### Finding the share of S replaced by Se at which BiSCl (Pnma) reaches a target formation energy

To find the share of S replaced by Se that brings the formation energy of BiSCl (Pnma) to −0.76 eV/atom (tolerance 0.01 eV/atom), we ran a series of PBE+D3(BJ) calculations in Quantum ESPRESSO. Within this study, runs can be made at 0, 25, 50, 75 and 100 % and at no other setting.

At 25 %, the initial calculation yields −0.78 eV/atom. This is too low. Since one run does not show which direction to take, a second run was made at 0 %, giving −0.80 eV/atom.

A straight line through the last two runs reaches the target at about 50 %. The nearest available setting, 50 %, gives −0.76 eV/atom. No further settings were tried, as this value falls within the tolerance. The search thus required three runs.